# MoSeS (P-3m1): adjusting the biaxial strain in the (0001) plane to obtain a set minimum direct gap

This search looked for the biaxial strain in the (0001) plane that gave MoSeS (P-3m1) a minimum direct gap of 1.237 eV, within 0.020 eV. The minimum direct gap was calculated with PBE+D3(BJ), using GPAW. For this question, the available settings were 0, +1.2, +2.4 and +3.6 %, and each run used one of these values.

The search began at 0 %, with a result of 1.570 eV. Since the first run had been at the end of the available settings and its value was too high, the remaining candidates all lay on one side. Running +2.4 % next gave 1.341 eV. The last two runs, joined by a straight line, pointed to about +3.5 %. Since the nearest available setting was +3.6 %, the run was made there. It gave 1.242 eV. This result was close enough to the target of 1.237 eV, and the search was stopped after three runs.